Among 11 films with (0001) faces, we look for one with a work function within 0.07 eV of 4.36 eV. Calculations with PBE in CP2K 2026.2 are run for one candidate at a time.

We begin from earlier calculations, which give the following mean nearest-neighbour distance for the candidates.

| candidate | crystal structure | film | mean nearest-neighbour distance (Å) |
|---|---|---|---|
| Hf3Sb(0001) | P6_3/mmc | 5.1 Å | 3.0082 |
| In(0001) | – | 8 Å, In at the surface | 3.3024 |
| Lu(0001) | hcp | 16.1 Å | 3.4117 |
| Ge3F(0001) | – | 10 Å, H-capped, F at the surface | 2.1222 |
| Ti3In(0001) | P6_3/mmc | 9.5 Å | 2.8125 |
| AlCo2Si2(0001) | P-3m1 | 18.5 Å | 2.3089 |
| CrW4(0001) | R-3m | 13.5 Å | 2.6105 |
| Rh(0001) | hcp | 13.2 Å | 2.6883 |
| Sc3Cd(0001) | P6_3/mmc | 10.4 Å | 3.1241 |
| LiAg2(0001) | P-3m1 | 13.6 Å | 2.7536 |
| TaGe2(0001) | P6_222 | 11.2 Å | 2.6148 |

For films with (0001) faces, earlier results show that mean nearest-neighbour distance and work function mostly move in opposite directions: a larger mean nearest-neighbour distance usually means a smaller work function. The choice follows from this.

The first candidate is Hf3Sb(0001), with a work function of 4.20 eV.

The value falls short of the target, which points to a crystal with a smaller mean nearest-neighbour distance. Ti3In(0001) has 2.8125 Å, and its calculation gives 4.32 eV.

This crystal meets the target of 4.36 eV within the tolerance, so it is the one we wanted.